### Pressure needed for a target volume per atom of MnFeBi2O6 (P4/mmm)

This search varies the pressure for MnFeBi2O6 (P4/mmm). The target volume per atom is 11.935 Å³, within 0.050 Å³. Each run is a calculation with SevenNet-0 in SevenNet. Only the settings 0, 4, 8 and 16 GPa can be computed.

At 0 GPa, the first run gives 12.217 Å³. The value so far is too high. Since pressure lowers the volume per atom, the next setting is 8 GPa. It gives 11.692 Å³.

A straight line through the last two runs reaches the target at about 4.3 GPa. The nearest available setting is 4 GPa. It gives 11.943 Å³. This is close enough. The search stops.